### Setting the mean nearest-neighbour distance of Al2Ru (I4/mmm) by adjustment of pressure

At which pressure does the mean nearest-neighbour distance of Al2Ru (I4/mmm) come to 2.606 Å, within 0.004 Å? Calculations with PET-OMat-S, performed in UPET, are used to answer this. Calculations are available only at the following settings: 0, 5, 10, 15 and 20 GPa.

The starting point is 10 GPa. The result there is 2.565 Å. The value so far is too low. Since pressure usually brings the atoms closer together, the next run uses 0 GPa, which gives 2.607 Å. This meets the tolerance, and the search is complete after two runs.